Out of 11 crystals that contain tin, I wanted one whose mean nearest-neighbour distance came to 2.55 Å within 0.03 Å. I ran PBEsol calculations in the unnamed plane-wave code, one candidate after another. I already had the mean atomic mass for all candidates:

```json
[
  {"candidate": "ZnSnO3", "structure": "C2/m", "mean atomic mass (u)": 46.4},
  {"candidate": "Ge4SnPb3", "structure": "I-42m", "mean atomic mass (u)": 128.9},
  {"candidate": "Co3Ni3Sn4S4", "structure": "Cm", "mean atomic mass (u)": 68.3},
  {"candidate": "Ge5Sn2Pb3", "structure": "R3m", "mean atomic mass (u)": 122.2},
  {"candidate": "TiSi3Sn2O12", "structure": "P2", "mean atomic mass (u)": 31.2},
  {"candidate": "Mg3ZnSiSnO8", "structure": "R3m", "mean atomic mass (u)": 29.5},
  {"candidate": "La2FeSnS6", "structure": "Fm-3m", "mean atomic mass (u)": 64.5},
  {"candidate": "Nb2SnC", "structure": "P6_3/mmc", "mean atomic mass (u)": 79.1},
  {"candidate": "Sn6BiAs3", "structure": "R-3m", "mean atomic mass (u)": 114.6},
  {"candidate": "Ge5Sn2Pb3", "structure": "C2", "mean atomic mass (u)": 122.2},
  {"candidate": "Ge5Sn3", "structure": "Pm", "mean atomic mass (u)": 89.9}
]
```

Among crystals that contain tin, earlier results showed mean atomic mass and mean nearest-neighbour distance mostly rising together: a higher mean atomic mass usually meant a larger mean nearest-neighbour distance. This guided the choice.

First I calculated Ge5Sn2Pb3 (R3m). Its mean nearest-neighbour distance was 2.68 Å.

Since the value was too high, I went for Sn6BiAs3, with a lower mean atomic mass of 114.6 u. It came out at 2.91 Å.

The step to Sn6BiAs3 led away from the target, against expectation, so the mean atomic mass did not tell the whole story. The search continued. Since the value was too high, I went for Nb2SnC, with a lower mean atomic mass of 79.1 u. It came out at 2.38 Å.

From a linear estimate based on the last two results, the target corresponded to a mean atomic mass of roughly 90.5 u. The closest remaining candidate was Ge5Sn3, at 89.9 u, which gave 2.54 Å.

Since that was close enough to 2.55 Å, this crystal was the one sought.